Target: a mean nearest-neighbour distance of 3.101 Å ± 0.006 Å for Zr (hcp), by adjusting the pressure. Calculations: PBEsol, Quantum ESPRESSO. Only the settings 0, 2, 4 and 8 GPa are available for runs.

At 0 GPa, the calculation gives 3.150 Å. The value so far is too high. Since pressure usually brings the atoms closer together, the next setting is 2 GPa, which gives 3.132 Å. From a linear estimate the target lies at about 5.4 GPa. Running at the nearest setting, 4 GPa, yields 3.116 Å. This moves toward the target without reaching it. Going on to 8 GPa gives 3.087 Å. The search ends without a match. The target of 3.101 Å falls between the results of the neighbouring settings 4 GPa and 8 GPa, and both miss it by more than the tolerance. 8 GPa comes closest, at 3.087 Å. Linear interpolation puts the target near 6.1 GPa.